The aim is to find, among 10 crystals that contain tantalum, one with an elastic constant C33 of 557 GPa to within 20 GPa. Each candidate is calculated in turn with PBEsol in the unnamed plane-wave code. Earlier calculations give the volume per atom of each candidate:

```
candidate           volume per atom (Å³)
HfTa2C3 (P-3m1)                   11.322
ZrTaGe2 (R-3m)                    18.594
TaWMoP3 (P3m1)                    14.594
TiTaCo6 (P-6m2)                   11.306
Ta2N (P-31m)                      13.097
LiTaCu2Te4 (P-42m)                27.620
Ta3Al2W3 (R32)                    16.072
TaNbGe (I4/mmm)                   16.971
TaVCN (P3m1)                       9.876
TaWN (P3m1)                       12.637
```

For crystals that contain tantalum, earlier results link a larger volume per atom to a lower elastic constant C33 in most cases. Candidates are picked with this in mind.

Starting with Ta2N, we obtain 500 GPa. This is too low, so the next candidate has a smaller volume per atom: HfTa2C3, with 11.322 Å³. It gives 564 GPa. With this, the crystal that was looked for is found.